**Identifying a crystal with a specified formation energy among crystals that contain aluminium**

The task is to identify, among 11 crystals that contain aluminium, one with a formation energy of -1.49 eV/atom within 0.10 eV/atom. Calculations with PBE in VASP 6.6.1 are carried out for one candidate at a time.

Earlier calculations give the following values of the volume per atom for the candidates.

```
candidate      structure  volume per atom (Å³)
Ti3AlO6               R3                  10.2
Ta3Al2FeB          Fd-3m                  14.3
LiAlSn2P4            I-4                  23.4
MnZnAl9W           P-6m2                  16.1
YSc2AlN4          P4/mmm                  11.9
Al2GaSbN2           P2_1                  15.3
RbAlO2            Pna2_1                  16.1
ScZnAlPd           F-43m                  16.4
MgAl             WC type                  19.4
Al2GaInSb2As2       Fmm2                  28.2
Lu6V6AlCu16       I4/mmm                  15.8
```

For crystals that contain aluminium, a larger volume per atom has mostly been accompanied by a higher formation energy in earlier results. This relation is used to direct the search. The first candidate is ScZnAlPd, whose formation energy comes out as -0.65 eV/atom. Since the value exceeds the target, the next candidate was chosen with a smaller volume per atom. This is YSc2AlN4, at 11.9 Å³, and the result was -1.54 eV/atom. This crystal meets the requirement, and the search is accordingly closed.